Finding the strain along [010] under uniaxial stress at which SrZrO3 (Pnma) reaches a set density

I search for the strain along [010] under uniaxial stress that gives SrZrO3 (Pnma) a density of 5.467 g/cm³ (tolerance 0.005 g/cm³), calculating with rigid-ion Morse in LAMMPS. Runs are possible at -3, -2, -1 and 0 % only, so I have to work with those points.

At 0 % the first run gives 5.371 g/cm³. Stretching a crystal usually lowers its density. With the current value too low, that points me to -1 %, and the run there gives 5.402 g/cm³.

Drawing a straight line through the last two results, I expect the target near -3.1 %. I run the closest setting, -3 %, and get 5.468 g/cm³. Close enough to 5.467 g/cm³. I stop the search after three runs.

For reference, here are all the runs, in the order I ran them.

```
strain (%),density (g/cm³)
0,5.371
-1,5.402
-3,5.468
```